# Searching films with (11-20) faces for a target surface energy

Which of 11 films with (11-20) faces has a surface energy of 1.416 J/m², within 0.060 J/m²? The surface energy is calculated with PET-MAD-S 1.6 in UPET 0.3.1 for one candidate at a time. The mean nearest-neighbour distance of every candidate is known from previous calculations and is collected in the following table.

| candidate | crystal structure | film | mean nearest-neighbour distance (Å) |
|---|---|---|---|
| ZrSiC2(11-20) | P6_3mc | 8.2 Å | 1.921 |
| YSi2(11-20) | P6/mmm | 8.1 Å | 2.562 |
| GaAlN2(11-20) | R3m | 7.8 Å | 1.853 |
| IrRu(11-20) | WC type | 4.1 Å | 2.455 |
| ZnAl4Pd(11-20) | R-3m | 6.2 Å | 2.516 |
| HgZnTe2(11-20) | P3m1 | 8.9 Å | 2.655 |
| Al3GaO6(11-20) | R-3 | 4.8 Å | 1.755 |
| NaNbO3(11-20) | R3c | 5.5 Å | 1.970 |
| ZnSiN2(11-20) | P3m1 | 10.7 Å | 1.758 |
| Al3CuAg(11-20) | P3m1 | 6.4 Å | 2.537 |
| CoNiRuGe6(11-20) | P3m1 | 4.1 Å | 2.371 |

Among films with (11-20) faces, a larger mean nearest-neighbour distance has mostly gone together with a lower surface energy in earlier results, and the choice of candidates follows this trend.

The search starts with Al3CuAg(11-20), which gives 1.027 J/m². The result is too low. The next candidate therefore has a smaller mean nearest-neighbour distance: CoNiRuGe6(11-20), at 2.371 Å, which gives 1.056 J/m². The value falls short of the target, so the search moves to a smaller mean nearest-neighbour distance, taking NaNbO3(11-20) (1.970 Å). Its result is 0.852 J/m². Contrary to the rule of thumb, the result for NaNbO3(11-20) moved away from the target. The mean nearest-neighbour distance does not settle the matter, so further candidates follow. To raise the value, a crystal with a smaller mean nearest-neighbour distance is needed. Al3GaO6(11-20), with 1.755 Å, gives 1.424 J/m². This crystal meets the target, and the search ends after four runs.